# Matching a set phonon-limited hole mobility at 300 K within a group of crystals that contain magnesium

This search covers 9 crystals that contain magnesium. The goal is a phonon-limited hole mobility at 300 K of 29.90 cm²/(V s), within 0.80 cm²/(V s). Candidates are calculated one at a time with r2SCAN in VASP 6.6.1. The mobility also draws on other calculations: HSE06 bands from VASP, and GGA electron–phonon couplings from Quantum ESPRESSO.

The band gap of each candidate was calculated earlier. The next table gives these values.

| candidate | band gap (eV) |
|---|---|
| MgSe (NiAs type) | 3.105 |
| MgZn2SeS2 (I-4m2) | 2.595 |
| MgCdSnS3 (P3m1) | 0.906 |
| LiMgP (half-Heusler) | 1.904 |
| MgCdSe2 (P-4m2) | 2.041 |
| BaMg2P2 (I4/mmm) | 1.059 |
| MgCdTe2 (P-4m2) | 1.992 |
| MgZnSe2 (P-4m2) | 2.441 |
| Mg2Si (antifluorite) | 0.443 |

Among crystals that contain magnesium, a larger band gap mostly goes with a lower phonon-limited hole mobility at 300 K. This is known from earlier results. It guides the choice of candidates. The first candidate is Mg2Si. Its phonon-limited hole mobility at 300 K comes out as 165.35 cm²/(V s). The result is above the target. The next candidate should have a larger band gap. We take MgSe, whose band gap is 3.105 eV. It gives 19.94 cm²/(V s). The result is below the target. The next candidate should have a smaller band gap. We take MgZnSe2, whose band gap is 2.441 eV. It gives 30.24 cm²/(V s). The tolerance is met. We have found the crystal we were looking for.